Among 8 crystals that contain palladium, I looked for one with a maximum atomic spin moment of 2.90 μB to within 0.04 μB. The calculations were done with revPBE in SIESTA, one candidate at a time. Before these calculations, the structures had been relaxed with PBE.

We already have the density of states near the Fermi level of each candidate from earlier calculations. I have listed them here:

```json
[
  {"candidate": "Fe3PdN", "structure": "Pm-3m", "DOS within 0.2 eV of the Fermi level (states/eV per atom)": 0.789},
  {"candidate": "CoPd2Pt", "structure": "Cm", "DOS within 0.2 eV of the Fermi level (states/eV per atom)": 1.109},
  {"candidate": "FeCoPd2", "structure": "Cm", "DOS within 0.2 eV of the Fermi level (states/eV per atom)": 0.795},
  {"candidate": "Fe5Pd", "structure": "P-6m2", "DOS within 0.2 eV of the Fermi level (states/eV per atom)": 1.211},
  {"candidate": "Co5Pd", "structure": "P-6m2", "DOS within 0.2 eV of the Fermi level (states/eV per atom)": 0.944},
  {"candidate": "Fe3Co2Pd", "structure": "P4/mmm", "DOS within 0.2 eV of the Fermi level (states/eV per atom)": 0.628},
  {"candidate": "MnCoPd2", "structure": "Cm", "DOS within 0.2 eV of the Fermi level (states/eV per atom)": 0.744},
  {"candidate": "VPd2Pb", "structure": "Heusler", "DOS within 0.2 eV of the Fermi level (states/eV per atom)": 1.030}
]
```

For crystals that contain palladium, earlier results suggest that the density of states near the Fermi level and the maximum atomic spin moment mostly move in opposite directions: a higher density of states near the Fermi level tends to mean a smaller maximum atomic spin moment. I chose the candidates with this in mind. Starting with VPd2Pb, the result was 2.49 μB. Too low, so the search moved to a lower density of states near the Fermi level. The next candidate, Co5Pd with 0.944 states/eV per atom, gave 1.77 μB. The result for Co5Pd did not follow the rule of thumb and moved away from the target. The density of states near the Fermi level is clearly not the only thing that matters, so I kept going. Since the result is below the target, I moved to a lower density of states near the Fermi level and took Fe3Co2Pd (0.628 states/eV per atom), which gave 2.92 μB. Since that is close enough to 2.90 μB, this crystal is the one the search was meant to find, and the search ends after three runs.